The aim of this part of the work was to locate the pressure for which the lattice parameter a of GeS (rock salt) equals 5.314 Å within a tolerance of 0.010 Å. The calculations were carried out with PBEsol in Quantum ESPRESSO. Since runs are possible only at 0, 2.5, 5 and 7.5 GPa, the answer is restricted to these values.

An initial calculation at 0 GPa yields 5.335 Å. It is known that pressure usually shortens the lattice parameters. As the current result was too high, this pointed to 2.5 GPa as the next setting, and the run there gave 5.277 Å. The search ended without a suitable setting. The results for the neighbouring settings 0 GPa and 2.5 GPa bracket the target of 5.314 Å, but neither lies within the tolerance. The closer of the two is 0 GPa, at 5.335 Å, and linear interpolation between them places the target at about 0.9 GPa.